To identify which of 12 crystals of space group Ama2 reaches a formation energy of -0.3625 eV/atom, within 0.0800 eV/atom, the candidates are calculated in turn with PBE in VASP. The table below gives the mean atomic mass, which is known beforehand for each candidate.

| candidate | mean atomic mass (u) |
|---|---|
| CsCuAuCl3 | 83.3 |
| MgZnO2 | 30.4 |
| Ti2NiSn | 68.3 |
| NiCu2Sn | 76.1 |
| Sr2SnS4 | 60.3 |
| CsCuAuBr3 | 105.5 |
| La2YNbO7 | 52.0 |
| MnZnW | 101.4 |
| Zr2Mn3P3 | 55.0 |
| HfMnZn | 99.6 |
| CsAgAuCl3 | 90.7 |
| VFe2Sn | 70.3 |

For crystals of space group Ama2, a higher mean atomic mass has mostly been found together with a higher formation energy. The next candidate is chosen on this basis.

The first candidate is MnZnW, for which a formation energy of 0.1893 eV/atom is obtained. The value lies above the target. The next candidate, CsAgAuCl3, has a lower mean atomic mass (90.7 u) and yields -0.8751 eV/atom. With a straight line through the last two results, the target is placed at a mean atomic mass of about 95.9 u. Of the candidates left, HfMnZn is nearest, at 99.6 u, and the result is -0.1491 eV/atom. From the results so far and the rule that guided the search, the wanted crystal is expected to have a mean atomic mass between 90.7 u and 99.6 u. No untried candidate falls in this range, so the search is ended here. The closest result was obtained for HfMnZn, with -0.1491 eV/atom.